We look for the biaxial strain in the (001) plane that brings the strain normal to the plane of Hg2TeS (P-4m2) to 0.696 %, allowing a tolerance of 0.100 %. The calculations use r2SCAN in VASP. Calculations are available only at -1, -0.5, +0.5 and +1 %, so the answer has to be one of these settings.

The search opens with a run at -1 %, which gives 1.457 %. +0.5 % is the next choice: the value is too high, and a crystal that is stretched in a plane usually gets thinner across it. It yields -0.736 %. A straight line through the last two runs reaches the target at about -0.48 %. The nearest available setting is -0.5 %, which gives 0.731 %. We have thus reached 0.696 % within the tolerance, and the search finishes here.

For reference, the table below gathers all the runs, in the order in which they were made.

<table>
<tr><th>strain (%)</th><th>normal strain (%)</th></tr>
<tr><td>-1</td><td>1.457</td></tr>
<tr><td>0.5</td><td>-0.736</td></tr>
<tr><td>-0.5</td><td>0.731</td></tr>
</table>